## Volume per atom of NiRuGe4 (R-3m) as a function of strain along [11-20] under uniaxial stress

The aim is to set the strain along [11-20] under uniaxial stress so that NiRuGe4 (R-3m) reaches a volume per atom of 16.862 Å³, to within 0.005 Å³. Calculations with PBE in CP2K are used for this. Only a fixed set of settings is allowed: -1, 0, +1 and +2 %.

The first run is at +1 %. It gives 16.893 Å³. The current value is too high. It is known that stretching a crystal usually gives it more volume. This points towards -1 %, which gives 16.830 Å³.

From the last two runs, a linear estimate gives roughly 0.0 %. The closest setting we can use is 0 %. There the value is 16.864 Å³. That lies within the tolerance. The search is complete after three runs.